We look for a crystal with a longitudinal speed of sound of 6.65 km/s within 0.09 km/s among 12 crystals that contain oxygen. Each candidate gets its own CHGNet 0.3.0 calculation in the chgnet package. Earlier calculations give the volume per atom of each candidate, as the following table lists.

<table>
<tr><th>candidate</th><th>volume per atom (Å³)</th></tr>
<tr><td>TiO2 (P4_2/mnm)</td><td>10.7</td></tr>
<tr><td>Sr2TiMnO6 (P4/mmm)</td><td>12.0</td></tr>
<tr><td>NiCu5O8 (R-3m)</td><td>10.2</td></tr>
<tr><td>ScFe3O6 (R3)</td><td>11.0</td></tr>
<tr><td>Lu2Si2O7 (C2/m)</td><td>12.7</td></tr>
<tr><td>HfO2 (P4_2/mnm)</td><td>12.7</td></tr>
<tr><td>Ti2MnSnO6 (R3)</td><td>11.9</td></tr>
<tr><td>MgCo2O3 (P3m1)</td><td>12.3</td></tr>
<tr><td>ScFeBi2O6 (R3)</td><td>13.4</td></tr>
<tr><td>CdCo2O3 (Cm)</td><td>13.7</td></tr>
<tr><td>HfSnO4 (Cmmm)</td><td>12.7</td></tr>
<tr><td>Gd2O3 (R-3c)</td><td>15.6</td></tr>
</table>

Earlier results for crystals that contain oxygen show that those with a larger volume per atom mostly have a lower longitudinal speed of sound. We use this to guide the choice. The first candidate is Gd2O3, and its longitudinal speed of sound comes out as 4.81 km/s. Since the value is too low, we choose CdCo2O3, with a smaller volume per atom of 13.7 Å³, and obtain 4.50 km/s. This result for CdCo2O3 departs from the target despite its volume per atom, so the rule of thumb has limits. The search goes on. We need a smaller volume per atom and take ScFe3O6, with 11.0 Å³. It returns 6.66 km/s. With this the target 6.65 km/s is reached, and this crystal is our answer. The search uses three runs.